This part records a search among 16 crystals that contain zinc for a band gap of 3.37 eV, within 0.10 eV. Each candidate was calculated on its own with LDA in Quantum ESPRESSO. Before these calculations, the crystal structures were relaxed with PBE. The table below gives the known mean atomic mass of every candidate.

```
candidate       structure  mean atomic mass (u)
MgZnO2              P-4m2                  30.4
CdZnS2               P3m1                  60.5
Zn5CuO6                Cm                  40.5
Zn2Pt        antifluorite                 108.6
Zn8Te3Se3S2            Pm                  75.4
MgZn2CdTe4             Cm                  97.2
ZnS             rock salt                  48.7
Zn3SiO5            P4/nmm                  33.8
ZnPbTeSe              R3m                 119.8
MgZn3O4              P3m1                  35.6
Zn3BeTe4               Cm                  89.4
MgZnO2               R-3m                  30.4
ZnO              wurtzite                  40.7
Zn6SnPbO2           Fm-3m                  75.0
Ba7SrZn4S12            Pm                  70.6
Mg5ZnO6              P2/m                  23.6
```

Earlier results show that, among crystals that contain zinc, a higher mean atomic mass mostly goes with a smaller band gap. This guided which candidate I tried next. I calculated MgZnO2 (P-4m2) first. The result was 1.83 eV. Since the result was too low, the next candidate needed a lower mean atomic mass. I chose Mg5ZnO6, with 23.6 u, and got 3.38 eV. That matches the target of 3.37 eV within the tolerance, which makes this crystal the one sought. The search took two runs.